The task is to set the share of Ti replaced by Hf so that the mean nearest-neighbour distance of Y2Ti2O7 (Fd-3m) is 2.084 Å, give or take 0.007 Å. We use PBEsol calculations in ABINIT 10.8.3. Only the following settings are possible for the runs: 0, 25, 50, 75 and 100 %.

We start at 25 %. The result is 2.021 Å. This is below the target. We cannot yet tell which way to move. A second run at 75 % gives 2.070 Å. Fitting a straight line to the last two runs, we expect the target at about 89 %. We run at 100 %, as close as we can get. The result is 2.107 Å. The settings 75 % and 100 % are neighbours. The target of 2.084 Å lies between their results. Neither result is within the tolerance. The closest one is 75 %, with 2.070 Å. A straight line between the two results reaches the target at about 84 %.